Adjustment of biaxial strain in the (0001) plane to reach a prescribed volume per atom for GaInN2 (P3m1)

For GaInN2 (P3m1), the biaxial strain in the (0001) plane giving a volume per atom of 13.910 Å³ within 0.030 Å³ is located with PBE calculations in VASP 6.6.1. Only -1, 0, +1 and +2 % are supported as settings for new runs.

At +1 %, a value of 14.107 Å³ is obtained.

It is known that stretching a crystal usually gives it more volume. With the current value too high, 0 % was therefore chosen next, and 13.906 Å³ was obtained.

This is within the tolerance, and the search ends.

Interpolation between the runs places exactly 13.910 Å³ at about +0.02 %.